Searching crystals that contain gold for a target elastic constant C44

We seek a crystal among 11 crystals that contain gold with an elastic constant C44 of 54.0 GPa, within 1.0 GPa. The elastic constant C44 is computed for one candidate at a time. The calculations use r2SCAN in VASP.

The formation energy of every candidate is known from earlier calculations. It is shown below.

```
candidate       structure  formation energy (eV/atom)
AuPb            NiAs type                     -0.1181
In3AuSb2Te2         P-4m2                     -0.2664
Ca6AuSiN2           Fm-3m                     -0.8263
Al2Au        antifluorite                     -0.4930
InAu            NiAs type                     -0.2804
AlAu                 R-3m                     -0.2887
VAu3           Cu3Au type                     -0.0050
Au7W                Fm-3m                      0.4043
InAu3          Cu3Au type                     -0.1156
AuSi            NiAs type                      0.2103
Au2Sn              I4/mmm                     -0.0462
```

For crystals that contain gold, formation energies and elastic constants C44 mostly move in opposite directions in earlier results. So a higher formation energy points to a lower elastic constant C44. The choice follows this rule.

1. The search begins with InAu3. It gives 16.9 GPa.
2. This is too low. So a crystal with a lower formation energy comes next. That is Al2Au, with a formation energy of -0.4930 eV/atom. It gives 57.9 GPa.
3. The value is too high. We choose AlAu, whose formation energy is higher, at -0.2887 eV/atom. It returns 54.3 GPa.

This crystal fits. The search is complete after three runs.